At which biaxial strain in the (001) plane does the density of AlGaNiRu (P4mm) reach 8.837 g/cm³, within 0.010 g/cm³? Runs with LDA in GPAW answer this. The available settings are -3, -2, -1 and 0 %. No other setting can be run.

First, −3 %: the run gives 8.924 g/cm³.

It is known that stretching a crystal usually lowers its density. Because the current value is too high, the next run used −1 % and obtained 8.755 g/cm³.

Drawing a straight line through the last two results puts the target near −2.0 %. The run at −2 %, the nearest setting, gives 8.844 g/cm³.

This is within the tolerance. The search is complete after three runs.